The task is to find the biaxial strain in the (0001) plane at which the volume per atom of SiC (P6_3mc) reaches 10.26 Å³, within 0.03 Å³. PBE calculations in VASP provide the answer. The setup permits calculations at -1.5, -0.75, 0, +0.75 and +1.5 % and at no other settings.

The first run, at -0.75 %, gives 10.35 Å³. The current result is too high, and stretching a crystal usually gives it more volume. The search therefore tries -1.5 % next and obtains 10.21 Å³. This search ends without a qualifying setting. The neighbouring settings -1.5 % and -0.75 % bracket the target of 10.26 Å³, and neither falls within the tolerance. The closest result belongs to -1.5 %, at 10.21 Å³. Linear interpolation between the two results gives about -1.23 % for the target.